## Screening crystals that contain oxygen for a given elastic constant C44

Which of 10 crystals that contain oxygen has an elastic constant C44 of 32.51 GPa, within 2.00 GPa? The elastic constant C44 is calculated with SevenNet-0 in SevenNet 0.13.0, one candidate at a time.

Earlier calculations already give the formation energy of every candidate. Listed below.

| candidate | structure | formation energy (eV/atom) |
|---|---|---|
| Ba3Y2O5F2 | I4/mmm | -3.301 |
| In2Cd3O6 | R3m | -1.268 |
| SiGeO4 | I-4 | -2.243 |
| YAlO3 | R-3 | -3.201 |
| Ag3SbO4 | P-43n | -0.603 |
| SrHfO3 | cubic perovskite | -3.399 |
| La3LuO6 | R-3 | -3.547 |
| ZnCdSiGeO6 | R3 | -1.786 |
| NaH6SeO6F | R3 | -1.132 |
| Zn5HgO6 | P3m1 | -1.232 |

Within crystals that contain oxygen, earlier results suggest that a higher formation energy mostly means a lower elastic constant C44. Candidates picked with that in mind. Began with NaH6SeO6F and got 16.21 GPa. That is below the target. Moved to a lower formation energy with ZnCdSiGeO6, at -1.786 eV/atom. Result: 21.60 GPa. Linear estimate from the last two results: target near a formation energy of -3.110 eV/atom. Closest remaining candidate is YAlO3 (-3.201 eV/atom). Result: 71.92 GPa. From a linear estimate the target should lie at a formation energy of about -2.093 eV/atom. The nearest candidate still untried is SiGeO4, at -2.243 eV/atom, which gives 23.29 GPa. Nothing found after four runs. The results and the guiding rule place the wanted formation energy between -3.201 eV/atom and -2.243 eV/atom. No candidate left untried lies there. Nearest was SiGeO4, with 23.29 GPa.